Candidates are 11 crystals that contain tungsten. Want longitudinal speed of sound at 5.18 km/s, within 0.09 km/s. PBEsol in the unnamed plane-wave code, one at a time. Mean atomic mass is already known for every candidate. Listed below.

```json
[
  {"candidate": "WSiC2", "structure": "R3m", "mean atomic mass (u)": 59.0},
  {"candidate": "WB", "structure": "I4_1/amd", "mean atomic mass (u)": 97.3},
  {"candidate": "RuW2MoC4", "structure": "Pmm2", "mean atomic mass (u)": 76.6},
  {"candidate": "TaNb2W", "structure": "Heusler", "mean atomic mass (u)": 137.7},
  {"candidate": "RhIrWMo", "structure": "Pmmm", "mean atomic mass (u)": 143.7},
  {"candidate": "V3Al2WC2", "structure": "P3m1", "mean atomic mass (u)": 51.8},
  {"candidate": "HfAl2W3C2", "structure": "P3m1", "mean atomic mass (u)": 101.0},
  {"candidate": "TaWSi2Ge2", "structure": "Cmmm", "mean atomic mass (u)": 94.4},
  {"candidate": "Co2WMo", "structure": "Cmmm", "mean atomic mass (u)": 99.4},
  {"candidate": "Nb3Al2W3", "structure": "R32", "mean atomic mass (u)": 110.5},
  {"candidate": "VW2N3", "structure": "P-6m2", "mean atomic mass (u)": 76.8}
]
```

We pick using a trend seen before in crystals that contain tungsten. Those with a higher mean atomic mass mostly have a lower longitudinal speed of sound. The trend is not assumed beyond crystals that contain tungsten.

1. Began with Co2WMo, which gives 6.03 km/s.
2. Too high. Next comes TaNb2W, whose mean atomic mass is higher at 137.7 u. Its result is 4.72 km/s.
3. Linear estimate: mean atomic mass near 124.3 u. Nearest remaining candidate is Nb3Al2W3, at 110.5 u. Got 5.51 km/s.

Search stopped. The results so far and the search rule say the wanted crystal should have a mean atomic mass between 110.5 u and 137.7 u. No untried candidate falls in that range. Closest result: Nb3Al2W3, with 5.51 km/s.